Screening crystals that contain sulfur by mean nearest-neighbour distance

Which of 16 crystals that contain sulfur comes to a mean nearest-neighbour distance of 2.3345 Å, within 0.0200 Å, is found by calculating the candidates one after another with WC in SIESTA. The mean atomic mass of every candidate is already known and is listed in the table below.

```
candidate,structure,mean atomic mass (u)
Cd3HgTe2S2,P3m1,107.1
Ga2AgAsSeS,C222_1,72.2
Sr2SO,R-3m,55.8
Ga4Ag2As2SeS3,C2,68.3
GeSb2S4,I-4m2,63.5
HfSn3S8,R-3m,65.9
Pb3SeS2,P-3m1,127.4
Zn8Se3S5,P3m1,57.5
CuInS2,I-42d,60.6
BaCuSF,P4/nmm,63.0
Zn3Cd2S5,R3m,58.1
SnPb5S6,C2/m,112.3
InS,Pnnm,73.4
SnSeSN2,I-4m2,51.6
Ta2W2Te6SeS,Pm,133.9
Zn3HgSeS3,P3m1,71.5
```

Among crystals that contain sulfur, a higher mean atomic mass has mostly gone together with a larger mean nearest-neighbour distance in earlier results, and the search makes use of this.

1. First in line is Ta2W2Te6SeS, with a result of 2.6959 Å.
2. The last result lies above the target, which calls for a lower mean atomic mass. The candidate Cd3HgTe2S2, at 107.1 u, yields 2.5930 Å.
3. The result is above the target. Turning to a crystal with a lower mean atomic mass, we pick Ga2AgAsSeS (72.2 u) and get 2.4089 Å.
4. Joining the last two results with a straight line points to a mean atomic mass near 58.1 u. The closest remaining candidate is Zn3Cd2S5, at 58.1 u, which yields 2.3554 Å.
5. A straight line through the last two results puts the target at a mean atomic mass of about 52.6 u. Of the candidates left, SnSeSN2 comes nearest (51.6 u), and it gives 2.1519 Å.
6. Following a straight line through the latest pair of results gives a mean atomic mass of about 57.4 u. At 57.5 u, Zn8Se3S5 is the closest candidate left, and it gives 2.3411 Å.

The target of 2.3345 Å has now been reached closely enough, and this crystal ends the search after six runs.